Finding a crystal with a given formation energy among crystals that contain gallium

There are 15 crystals that contain gallium to choose from. We want a formation energy of -0.7675 eV/atom, with a tolerance of 0.0900 eV/atom. Quantum ESPRESSO computes one candidate at a time with PBEsol. The volumes per atom below are taken from earlier calculations, one per candidate.

| candidate | volume per atom (Å³) |
|---|---|
| Y2GaAsN4 (Pm) | 15.139 |
| GaAlSb2 (P2/m) | 29.251 |
| AlGaB2N4 (Cm) | 8.273 |
| GaBiO3 (R3c) | 12.008 |
| TaGaNi3Cu3 (Pmmm) | 12.004 |
| Ga2AsP (R-3m) | 17.548 |
| Ga2InP3 (Cm) | 21.736 |
| AlGaO3 (Imma) | 9.165 |
| Al2GaPt2 (P3m1) | 15.915 |
| Y2GaN3 (I4/mmm) | 13.072 |
| Al2GaInP4 (P3m1) | 21.512 |
| Sr2NbGaO6 (Fm-3m) | 12.170 |
| ScGa5N6 (P-4m2) | 11.834 |
| Al2Ga2InP5 (I-4m2) | 21.212 |
| Ga2O3 (R-3c) | 9.689 |

For crystals that contain gallium, volumes per atom and formation energies mostly rise together in earlier results. So a larger volume per atom points to a higher formation energy. The choice follows this rule.

AlGaB2N4 is calculated first. Its formation energy is -0.8693 eV/atom.

The result lies below the target. So we move to a larger volume per atom. AlGaO3, with 9.165 Å³, gives -2.4030 eV/atom.

AlGaO3 breaks the rule of thumb. Its result moved away from the target. The volume per atom does not settle the matter alone. We keep searching. Since the result is too low, Al2Ga2InP5 follows, its volume per atom being larger at 21.212 Å³. It gives -0.4195 eV/atom.

A straight line through the last two results puts the target at a volume per atom of about 19.098 Å³. Among those left, Ga2AsP comes nearest, at 17.548 Å³. It gives -0.0615 eV/atom.

This result of Ga2AsP runs against the guide. So the volume per atom is not the only thing that counts. We go on with the search. As the value exceeds the target, a candidate with a smaller volume per atom is chosen, namely Y2GaN3 (13.072 Å³), which yields -1.1661 eV/atom.

The linear estimate from the last two results is a volume per atom of about 14.687 Å³. The closest remaining candidate is Y2GaAsN4, with 15.139 Å³. Its result is -0.7615 eV/atom.

This crystal fits. The search is complete after six runs.